To find the pressure at which NiCu (Cmmm) has a change in volume per atom of -5.071 % (within 0.200 %), I did a series of WC runs with SIESTA 5.4.2. We can run at 3, 6, 9 and 12 GPa, but not at anything in between or beyond those.

At 9 GPa, the starting point, the result was -3.543 %. Too high, then, though from one point there's no telling which way to go. I therefore did a second run at 6 GPa, which came out at -2.269 %. A straight line through the last two runs reaches the target at about 12.6 GPa. The nearest available setting is 12 GPa, which gave -4.942 %. That falls within the tolerance, so no further runs were needed.